At which biaxial strain in the (001) plane does the band gap of HfO2 (P4_2/nmc) reach 4.485 eV, within 0.010 eV? Calculations with PBEsol in VASP answer this. We can compute the crystal only at -3.6, -2.4, -1.2 and 0 %.

At 0 %, the calculation returns 4.585 eV. No setting lies past the first one, and that first run gives a value that is too high. The search therefore turns to the remaining side and tries -2.4 %, which produces 4.511 eV.

A straight line through the last two runs reaches the target at about -3.2 %. The nearest available setting is -3.6 %, and it gives 4.457 eV. No setting meets the target. The neighbours -3.6 % and -2.4 % bracket 4.485 eV, but both miss it by more than the tolerance allows. Of the two, -2.4 % comes closest with 4.511 eV, and a straight line between them crosses the target near -3.0 %.

Every run mentioned so far appears in the table below, listed in the order it took place.

| strain (%) | band gap (eV) |
|---|---|
| 0 | 4.585 |
| -2.4 | 4.511 |
| -3.6 | 4.457 |